Target: a mean nearest-neighbour distance of 3.280 Å, within 0.050 Å. Candidates: 11 crystals of space group P6_3/mcm. Each is calculated in turn with r2SCAN in VASP.

The mean atomic mass of each candidate is already known:

```
candidate  mean atomic mass (u)
La5AgPb3                  158.2
Ti5Ga4                     57.6
Li2CS3                     20.3
Y5Pb3                     133.3
Hf3Ti2Ga3                 105.0
Zr5SiSn3                   93.4
La5Pb3                    164.5
La5Sn3                    131.3
Zr5ZnPb3                  127.0
Mo5Si3                     70.5
Tl2CO3                     78.1
```

The choice is guided by earlier results for crystals of space group P6_3/mcm: where the mean atomic mass is higher, the mean nearest-neighbour distance is mostly larger as well.

Starting with Y5Pb3 gives 3.136 Å.

Below the target. La5AgPb3 has a higher mean atomic mass, 158.2 u, and gives 3.301 Å.

A match. Search finished after two runs.